## Screening of crystals that contain silicon for a target longitudinal speed of sound

One of 13 crystals that contain silicon is to be identified whose longitudinal speed of sound comes to 5.554 km/s, within 0.100 km/s. The candidates are calculated in turn with PET-OMAD-S in UPET 0.3.1.

The candidates are listed below with their mean atomic mass, which is known beforehand.

```
candidate	structure	mean atomic mass (u)
Si3Ge2SnN8	Pm	32.9
CaMgSi	P4/nmm	30.8
Pt4Si3Ge	Cmc2_1	117.2
Ca2Si	antifluorite	36.1
Si14GeSn	P-42m	36.5
ZrNb3Si4	Pmm2	60.3
CuSiAsS	R3m	49.7
HfV4Si3	I4/mcm	58.3
Si5Ge5PbC	Cm	60.2
Si7GeC2	Cm	29.3
MgZn3Si4N8	P1	27.8
Si7GeSn2	R3m	50.7
TaNbSi2	Amm2	82.5
```

Among crystals that contain silicon, a higher mean atomic mass has mostly gone with a lower longitudinal speed of sound in earlier results, and the choice is made accordingly.

1. The first candidate is Ca2Si, whose longitudinal speed of sound comes out as 5.993 km/s.
2. Being above the target, the result points to a crystal with a higher mean atomic mass. For CuSiAsS, with 49.7 u, the calculation gives 5.487 km/s.

This is the crystal that was looked for, and the search stops here.